The question is this. At which biaxial strain in the (110) plane does the minimum direct gap of BaTiO3 (cubic perovskite) reach 1.715 eV, within 0.020 eV? We answer it with calculations using PBEsol in Quantum ESPRESSO 7.5. Not every setting can be computed. The runs are limited to -4.5, -3, -1.5 and 0 %.

A first calculation at 0 % gives 1.913 eV. The first setting tried was the outermost one available. The value it produced was too high. Only one direction is left open. The next run uses -3 % and returns 1.702 eV. We are now within the tolerance, and the search is complete.